**Matching a target mean nearest-neighbour distance within crystals of three elements**

Using PBEsol in VASP 6.6.1, we calculate the mean nearest-neighbour distance of 15 crystals of three elements one by one until one comes within 0.0200 Å of 2.1886 Å. We already have the mean atomic mass for each candidate, so we list it here:

\begin{tabular}{lr}
\hline
candidate & mean atomic mass (u) \\
\hline
ScGaN2 (P4/mmm) & 36 \\
Mg3NCl3 (Pm-3m) & 28 \\
SiSnSe4 (P2\_1/c) & 77 \\
Ga3InP4 (R3m) & 56 \\
MgZn3S4 (Pm) & 44 \\
Mn4Fe3Pt (Pmmm) & 73 \\
Mg3Cu2O5 (R-3m) & 28 \\
Na3SbS3 (R3c) & 41 \\
AgSbS2 (I4\_1/amd) & 73 \\
HfTi3O8 (Amm2) & 38 \\
In6Sb5N (P31m) & 109 \\
Zr3WSi2 (Fmm2) & 86 \\
Sr3PbTe4 (Pm-3m) & 123 \\
FeNiSi2 (Pmn2\_1) & 43 \\
FeNi6Sn (P4/mmm) & 66 \\
\hline
\end{tabular}

For crystals of three elements, earlier results suggest that the mean atomic mass and the mean nearest-neighbour distance tend to rise together: a higher mean atomic mass mostly means a larger mean nearest-neighbour distance. That guides which candidate to try.

Our first calculation is for Mg3Cu2O5. The result is 2.0962 Å. That is too low, so we pick a crystal with a higher mean atomic mass next: ScGaN2, whose mean atomic mass is 36 u. It gives 2.1819 Å. The result falls inside the tolerance, so this crystal is the one we were after.